### Tuning the density of Na2BiSbO6 (R3) through the biaxial strain in the (0001) plane

The task is to find the biaxial strain in the (0001) plane at which Na2BiSbO6 (R3) has a density of 5.42 g/cm³. A deviation of 0.01 g/cm³ is allowed. Each run uses PET-OMat-S in UPET. Only a fixed set of settings is available. These are -1, -0.5, 0, +0.5 and +1 %.

A first run at 0 % gives 5.46 g/cm³. The last result was too high. The next step follows from the fact that stretching a crystal usually lowers its density. We therefore try +0.5 %. The run gives 5.42 g/cm³. The tolerance is met. The search took two runs in total.